The task is to find a biaxial strain in the (001) plane for SrF2 (fluorite). At that biaxial strain in the (001) plane, the minimum direct gap should be 6.84 eV, within 0.01 eV. Calculations with PBE+D3(BJ) in GPAW 26.7.0 answer this. The settings at which a calculation may be performed are restricted to 0, +0.5, +1 and +1.5 %.

Start at 0 %. The result is 6.97 eV. An end setting was tried first, and the value was too high. The remaining settings all lie on one side of it. Next comes +0.5 %, which gives 6.91 eV.

A linear estimate from the last two runs points to about +1.08 %. The run at +1 % is the nearest possible. Its value is 6.84 eV. The result 6.84 eV at +1 % is close enough to 6.84 eV. It took three runs to get there.